Which of 11 crystals that contain manganese has a transverse speed of sound of 2.45 km/s, within 0.07 km/s? The transverse speed of sound is calculated with MACE-MPA-0 in MACE, one candidate at a time. From earlier calculations, the mean nearest-neighbour distance is known for every candidate:

| candidate | structure | mean nearest-neighbour distance (Å) |
|---|---|---|
| MnCoIrGe | F-43m | 2.5790 |
| MnFeNi5Pt | Immm | 2.5263 |
| MgMn2Ir | Ama2 | 2.6983 |
| Mn2Al | I4/mmm | 2.4151 |
| V2MnSi | Heusler | 2.4970 |
| MnFePd5Pt | Pmmm | 2.7500 |
| Mn2Fe3Co3 | Pmmm | 2.4548 |
| Nb2MnB2 | P4/mbm | 2.1627 |
| Mn2InCuTe4 | I-42m | 2.6903 |
| MnFePd | I4mm | 2.6156 |
| MnNi2Pt | C2/m | 2.5937 |

In earlier results for crystals that contain manganese, mean nearest-neighbour distance and transverse speed of sound mostly move in opposite directions. A candidate with a larger mean nearest-neighbour distance is therefore expected to have a lower transverse speed of sound. The first candidate is MnNi2Pt, with a transverse speed of sound of 2.59 km/s. Above the target. Mn2InCuTe4 has a larger mean nearest-neighbour distance, 2.6903 Å, and gives 1.68 km/s. By a straight line through the two latest results, the target lies near a mean nearest-neighbour distance of 2.6086 Å. MnFePd, at 2.6156 Å, is nearest and gives 2.45 km/s. This crystal meets the target of 2.45 km/s, and the search ends after three runs.